For Al2Pt (antifluorite), the task is to find the pressure at which the volume per atom equals 17.6 Å³ to within 0.1 Å³. The runs below are PET-OMat-S calculations done in UPET. Keep in mind that the settings are fixed in advance. Only 0, 1.5, 3 and 4.5 GPa can be used.

The search begins with a run at 4.5 GPa, which gives 17.0 Å³. We know that pressure lowers the volume per atom. With the current value too low, this points to 3 GPa as the next setting, which gives 17.2 Å³. Following a straight line through the last two points, the target should lie near 0.0 GPa. So the next run is at 0 GPa, the closest setting, and gives 17.6 Å³. With this result close enough to 17.6 Å³, the search ends after three runs.